# Solving for the share of Ge replaced by Si at which Ge (diamond) reaches a target lattice parameter a

We seek the share of Ge replaced by Si at which Ge (diamond) has a lattice parameter a of 5.66 Å, within 0.01 Å. The calculations use Tersoff in LAMMPS 22 Jul 2025. We can run the calculation at 0, 12.5, 62.5, 75 and 100 %, and at no other setting.

We start at 100 %. The result is 5.43 Å. An extreme setting was tried first. The value there is too low. Only one direction is left open. Setting 75 % is run next. It yields 5.49 Å. Draw a straight line through the last two points. It meets the target near 4 %. At 0 %, the closest setting, we get 5.66 Å. The target of 5.66 Å is met within the tolerance. The search stops here.